I looked among 11 crystals of space group R3m for a density of 6.190 g/cm³, within 0.100 g/cm³. The density was calculated for one candidate after another, with r2SCAN in VASP 6.6.1. For all candidates, the mean atomic mass was known beforehand. It is listed here.

\begin{tabular}{lr}
\hline
candidate & mean atomic mass (u) \\
\hline
Si5Sn3Pb6 & 124.27 \\
Ge4PbTe2Se3 & 98.98 \\
Ga3In2As4P & 76.95 \\
RbSe3Cl & 71.57 \\
NbAg3TeS3 & 80.04 \\
Si2C3 & 18.44 \\
MgZnS2 & 38.45 \\
MgSe & 51.64 \\
Mg5Te4S & 66.40 \\
ZnBe2Cd2Te5 & 94.62 \\
BaMnO3 & 48.05 \\
\hline
\end{tabular}

Among crystals of space group R3m, earlier results show that those with a higher mean atomic mass mostly have a higher density. I used this to guide the choice. I started with RbSe3Cl, which gives 3.499 g/cm³. That is too low, so I turned next to a crystal with a higher mean atomic mass: Si5Sn3Pb6, whose mean atomic mass is 124.27 u. It gives 6.490 g/cm³. Since the result is too high, the next candidate has a lower mean atomic mass. I chose Ge4PbTe2Se3 (98.98 u), which gives 6.194 g/cm³. The candidate Ge4PbTe2Se3 gives 6.194 g/cm³ and meets the target of 6.190 g/cm³, after three runs.